Goal: find the pressure that brings the volume per atom of Cs2TiBr3Cl3 (R3m) to 28.290 Å³ within 0.300 Å³, using PBE calculations in SIESTA 5.4.2. Only the following settings can be run: 0, 1.5, 3 and 4.5 GPa.

My first setting was 0 GPa, which gives 32.481 Å³. The value so far is too high. Since pressure lowers the volume per atom, I moved to 3 GPa, which gave 28.342 Å³. This is close enough to the target of 28.290 Å³, and the search ends after two runs.